Among 12 point defects in crystals that contain tantalum, one with a defect formation energy of 3.98 eV within 0.20 eV is the goal. We compute the defect formation energy candidate by candidate with LDA in the unnamed code.

Previous calculations fix the outward shift of the neighbours of every candidate. The table below gathers these results.

```json
[
  {"candidate": "TiTaNbC3", "crystal structure": "Cm", "defect": "Nb vacancy, +0.75% biaxial strain in the (10-10) plane, cell of 23 atoms", "mean outward shift of neighbours (Å)": 0.042},
  {"candidate": "Ta2Nb4C3", "crystal structure": "Cm", "defect": "Ta vacancy (site 2 of 2), cell of 26 atoms", "mean outward shift of neighbours (Å)": 0.087},
  {"candidate": "TaNbC2", "crystal structure": "P-6m2", "defect": "C vacancy (next to 2 Nb and 3 Ta), cell of 47 atoms", "mean outward shift of neighbours (Å)": -0.016},
  {"candidate": "TaNbRu6", "crystal structure": "C2/m", "defect": "Ta vacancy, cell of 31 atoms", "mean outward shift of neighbours (Å)": -0.079},
  {"candidate": "TaC", "crystal structure": "WC type", "defect": "Ta vacancy, cell of 35 atoms", "mean outward shift of neighbours (Å)": 0.171},
  {"candidate": "Ta2W2CN3", "crystal structure": "Cmm2", "defect": "N vacancy (next to 4 Ta and 2 W), cell of 31 atoms", "mean outward shift of neighbours (Å)": -0.001},
  {"candidate": "TaNbN2", "crystal structure": "Imm2", "defect": "Ta vacancy, cell of 31 atoms", "mean outward shift of neighbours (Å)": 0.119},
  {"candidate": "K2TaNbO6", "crystal structure": "P4/mmm", "defect": "O vacancy (next to 2 Nb), cell of 29 atoms", "mean outward shift of neighbours (Å)": 0.166},
  {"candidate": "HfTa2C3", "crystal structure": "Immm", "defect": "Hf vacancy, cell of 29 atoms", "mean outward shift of neighbours (Å)": 0.033},
  {"candidate": "Ta4GeC3", "crystal structure": "P-43m", "defect": "C vacancy, cell of 63 atoms", "mean outward shift of neighbours (Å)": -0.144},
  {"candidate": "Ta2NbN3", "crystal structure": "R32", "defect": "N vacancy, cell of 23 atoms", "mean outward shift of neighbours (Å)": 0.011},
  {"candidate": "TaRe", "crystal structure": "Cmmm", "defect": "Re vacancy, cell of 31 atoms", "mean outward shift of neighbours (Å)": -0.013}
]
```

Among point defects in crystals that contain tantalum, a larger outward shift of the neighbours mostly goes with a higher defect formation energy, as earlier results show. The search uses this to pick candidates.

The first candidate is the Ta vacancy in TaC, and its defect formation energy is 4.75 eV.

To bring the result down, the next candidate is the Ta vacancy in TaNbN2, whose outward shift of the neighbours of 0.119 Å is smaller. It gives 3.95 eV.

This crystal is the one the search looks for, so the search ends.